Task: among 10 crystals of space group C2 that contain oxygen, find one with a density of 3.856 g/cm³, within 0.300 g/cm³. Method: PBE. Program: the unnamed code. One candidate per run.

The mean atomic mass is already known for each candidate:

```
candidate    mean atomic mass (u)
ZrSi3O8                     25.29
CdHg2O3                     93.60
Hg2O                       139.06
Ba2V3Tl5O12                 74.61
HfO2                        70.16
HfSi2O6                     36.74
HfIn4SiO6                   63.49
Hf2SiO6                     53.45
Zn2Cd3O5                    54.80
TiSn2O6                     42.36
```

Earlier data on crystals of space group C2 that contain oxygen: mean atomic mass and density mostly rise together. So a higher mean atomic mass points to a higher density. This guides the selection.

Run 1 is for HfO2. It gives 10.223 g/cm³.

The last result is too high, so the search moves to a lower mean atomic mass. ZrSi3O8 (25.29 u) gives 2.298 g/cm³.

A linear estimate places the target near a mean atomic mass of 34.11 u. The next candidate is HfSi2O6 (36.74 u), the closest of those remaining, with a result of 3.754 g/cm³.

This is the crystal we were looking for. No further candidate is needed.